### Screening crystals of space group P4/mmm that contain oxygen for a set maximum atomic spin moment

Among 9 crystals of space group P4/mmm that contain oxygen, we search for one with a maximum atomic spin moment of 2.632 μB, within 0.030 μB, calculating each candidate in turn with revPBE in Quantum ESPRESSO 7.5. We take the structures as relaxed with PBEsol and do not relax them again. From earlier calculations, the density of states near the Fermi level of each candidate is known. The values are as follows.

| candidate | DOS within 0.2 eV of the Fermi level (states/eV per atom) |
|---|---|
| Sr2CrCuO4 | 0.318 |
| Sr2CrAgO4 | 0.239 |
| Sr2MnAlO6 | 0.552 |
| Sr2VMnO6 | 0.209 |
| BaSrRu2O6 | 0.455 |
| CdFeO2 | 0.512 |
| Sr2MnNiO6 | 0.732 |
| CaFeO2 | 0.449 |
| Sr2MnFeO6 | 0.207 |

For crystals of space group P4/mmm that contain oxygen, earlier results link the two properties in opposite directions: where the density of states near the Fermi level is higher, the maximum atomic spin moment is mostly smaller. That pattern steers the search. For Sr2CrAgO4, the first candidate, the calculation returns 2.817 μB. Too high. We turn to Sr2CrCuO4, whose density of states near the Fermi level is higher at 0.318 states/eV per atom, and obtain 2.612 μB. The result meets the target of 2.632 μB, so this crystal is the answer.